### The pressure needed for a given lattice parameter a of GaInP2 (P3m1)

At which pressure does the lattice parameter a of GaInP2 (P3m1) reach 3.933 Å, within 0.001 Å? Calculations with LDA in CP2K 2026.2 answer the question. Calculations are available only at 0, 0.5, 1 and 1.5 GPa.

The first run, at 0 GPa, gives 3.959 Å. The value found up to this point is too high. Pressure usually shortens the lattice parameters, so the search moves to 0.5 GPa, where the result is 3.950 Å. By a linear estimate from the last two runs, the target lies at about 1.44 GPa. The closest setting that can be used is 1.5 GPa, and it gives 3.933 Å. The target is reached within the tolerance, and the search finishes here.

For reference, the runs are summarized below in the order in which they were performed.

```
pressure (GPa)  a (Å)
0               3.959
0.5             3.950
1.5             3.933
```